### Biaxial strain in the (0001) plane as a handle on the band gap of Al2GaN3 (P-3m1)

Let's find, for Al2GaN3 (P-3m1), the biaxial strain in the (0001) plane at which the band gap is 1.736 eV, allowing 0.020 eV either way. The calculations are done with PBE in VASP. Here the choice is fixed in advance: a run is possible at -1.2, 0, +1.2 and +2.4 % and at no other setting.

Starting with 0 %, the result is 2.095 eV. Since the value is above the target and one run doesn't show the direction, we add a second run at +1.2 %, which gives 1.964 eV. A linear estimate from the last two runs points to about +3.3 %. Taking the nearest available setting, +2.4 %, we get 1.743 eV. So we are within the tolerance of the target and can stop here.